Using rev-vdW-DF2 in VASP, I searched for the strain along [010] under uniaxial stress at which the calculated volume per atom of ReMoSeS3 (Pmm2) equals 18.085 Å³ to within 0.020 Å³. Calculations can be carried out only at the following settings: -1.6, -0.8, 0, +0.8 and +1.6 %.

My first run used 0 % and gave a value of 18.208 Å³. It is known that stretching a crystal usually gives it more volume. As my value so far was too high, I moved to -1.6 %, where the calculation gave 17.986 Å³.

From a linear estimate through the last two points, the target should lie at roughly -0.89 %. I chose -0.8 % as the nearest available setting, which gave 18.093 Å³. The result agrees with the target within the tolerance, and the search was complete after three runs.